We search among 11 films that contain hafnium for one with a density of states near the Fermi level of 0.680 states/eV per atom within 0.050 states/eV per atom, computing one candidate at a time with PBEsol in SIESTA. Before the search starts, we list the mean nearest-neighbour distance of each candidate from earlier calculations.

```
candidate        crystal structure                     film  mean nearest-neighbour distance (Å)
HfGaNi2As(100)                I4mm                    7.6 Å                               2.3587
HfTi2(100)                       –   7 Å, Ti at the surface                               2.7877
ScHf2(11-20)                     –  10 Å, Sc at the surface                               3.0150
HfRu(110)                        –   9 Å, Hf at the surface                               2.6947
HfFeCo2(110)                     –   9 Å, Fe at the surface                               2.4417
ZrHf3(10-10)                     –  11 Å, Zr at the surface                               3.0899
HfWN2(11-20)                 P-6m2                    5.5 Å                               2.1086
Hf2In5(100)                 P4/mbm                   10.2 Å                               2.9542
Zr2HfNi3(010)                    –  15 Å, Hf at the surface                               2.6039
HfN(10-10)               NiAs type                   10.9 Å                               2.2124
Sc3HfPb2(10-10)                  –   9 Å, Hf at the surface                               2.9222
```

Earlier results indicate that, among films that contain hafnium, the density of states near the Fermi level is mostly higher when the mean nearest-neighbour distance is larger. We let this guide the search.

We start with ZrHf3(10-10). The calculation gives 1.390 states/eV per atom.

Too high. Next comes Zr2HfNi3(010), with a smaller mean nearest-neighbour distance of 2.6039 Å. We obtain 0.828 states/eV per atom.

A linear estimate from the last two results places the target near a mean nearest-neighbour distance of 2.4759 Å. We take HfFeCo2(110), the closest remaining candidate at 2.4417 Å, and obtain 0.893 states/eV per atom.

The rule of thumb fails for HfFeCo2(110), so more than the mean nearest-neighbour distance matters here. We go on with the search. To lower the result, we pick HfGaNi2As(100), whose mean nearest-neighbour distance is smaller at 2.3587 Å. The calculation gives 0.665 states/eV per atom.

This crystal is the one the search looks for, and the search ends after four runs.